This search looks among 8 crystals that contain bromine for one with a band gap of 2.560 eV, within 0.200 eV. Candidates are calculated one by one with PBEsol0 in the unnamed code. The crystal structures were relaxed beforehand with another method, PBEsol.

For each candidate, the known mean atomic mass is shown in the table.

| candidate | structure | mean atomic mass (u) |
|---|---|---|
| Ag5BrCl4 | I4/mmm | 76.1 |
| Li5BrCl4 | I4/mmm | 25.6 |
| TlBr | rock salt | 142.1 |
| In4I2BrCl | Cm | 103.6 |
| Na5BrCl4 | I4/mmm | 33.7 |
| Au5BrCl4 | I4/mmm | 120.7 |
| Cu5BrCl4 | I4/mmm | 53.9 |
| Cs3RbI2Br2 | R-3m | 112.2 |

Among crystals that contain bromine, a higher mean atomic mass mostly goes with a smaller band gap. This follows from earlier results and guides the search. The first candidate is Au5BrCl4. Its band gap comes out at 0.775 eV. The result is below the target. The next choice is Ag5BrCl4, with a lower mean atomic mass of 76.1 u. It gives 2.460 eV. This crystal is the one we looked for. The search ends here.